The question was which of 13 crystals that contain titanium had a formation energy of -0.81 eV/atom, within 0.09 eV/atom. The formation energy was calculated for one candidate at a time with LDA in CP2K 2026.2.

Before the search, the mean nearest-neighbour distance of every candidate was available from earlier work, and these values were tabulated as follows.

| candidate | mean nearest-neighbour distance (Å) |
|---|---|
| ZrTiN2 (R-3m) | 2.1524 |
| TiCd2SnO6 (R3) | 1.9999 |
| Cs2TiAg2S4 (P4_2/mcm) | 2.5932 |
| TiSnTeS3 (P3m1) | 2.5241 |
| Ti5GeSnC5 (Cm) | 2.0723 |
| TiMnO3 (Imma) | 1.9464 |
| ZrTiN2 (Cm) | 2.1131 |
| Ti4CN3 (C2/m) | 2.0884 |
| TiAl2 (I4_1/amd) | 2.6805 |
| Zr2TiSnTe8 (P2/m) | 2.7986 |
| TiSi3O8 (P3m1) | 1.6162 |
| Ti2SeS3 (Cm) | 2.4071 |
| Ti3CdC (Pm-3m) | 2.2504 |

Among crystals that contain titanium, earlier results had shown that a larger mean nearest-neighbour distance was mostly accompanied by a higher formation energy. I used this to choose the next candidate.

The calculation for TiAl2, the first candidate, gave -0.48 eV/atom.

To bring the value down, the search moved to a smaller mean nearest-neighbour distance: TiSnTeS3, with 2.5241 Å, gave -0.82 eV/atom.

This crystal met the target within the tolerance, which concluded the search after two runs.